Which of 10 crystals of three elements has an effective electron mass of 0.38 mₑ, within 0.01 mₑ? The effective electron mass is calculated with PW91 in FLEUR MaX-R8.1, one candidate at a time. The crystal structures were relaxed beforehand with PBEsol.

The band gap of the candidates, from earlier calculations, is as follows.

```
candidate                  band gap (eV)
ZrPtGe (half-Heusler)                1.3
CsCdF3 (cubic perovskite)            3.4
Sc4InN5 (R-3m)                       0.5
SrPbO2 (Pma2)                        1.3
KTlI2 (P-3m1)                        2.9
MgAg6Cl8 (Fm-3m)                     1.1
SrHCl (P6_3/mmc)                     3.7
KTlBr2 (P-3m1)                       3.2
MgAl2C2 (P-3m1)                      1.8
InAlSb2 (P3m1)                       0.4
```

In crystals of three elements, as earlier results show, the effective electron mass is mostly larger where the band gap is larger. This points to which candidate to take.

1. For the first candidate, CsCdF3, the calculation gives 0.41 mₑ.
2. The value exceeds the target, which points to a crystal with a smaller band gap. KTlBr2 has 3.2 eV, and its calculation gives 0.38 mₑ.

Its value matches the target of 0.38 mₑ within the tolerance, and the search stops after two runs.